# Which of the crystals of space group P312 has the mean nearest-neighbour distance we are after?

Which of 10 crystals of space group P312 has a mean nearest-neighbour distance of 3.037 Å, to within 0.020 Å? We calculate the mean nearest-neighbour distance for one candidate at a time, using MACE-MPA-0+D3(BJ) in MACE 0.3.16.

The following table gives the mean atomic mass of each candidate. These values are already known.

```
candidate  mean atomic mass (u)
SiPbCl6                    56.0
CaSbAsO6                   37.0
ScInCu2O4                  43.9
BiSbI6                    136.5
GePbCl6                    61.6
GeSnO4                     42.6
SrMnSeO6                   35.3
TiGeO4                     30.7
SrMnSO6                    30.1
SrMnWO6                    46.9
```

We can use earlier results for crystals of space group P312 here: those with a higher mean atomic mass mostly have a larger mean nearest-neighbour distance, so this guides the choice.

The first candidate is GeSnO4. Its mean nearest-neighbour distance comes out as 1.796 Å. That falls short of the target, so we choose a candidate with a higher mean atomic mass, namely BiSbI6 at 136.5 u. The calculation gives 3.042 Å. The result is near enough to 3.037 Å, and this crystal is the one we wanted.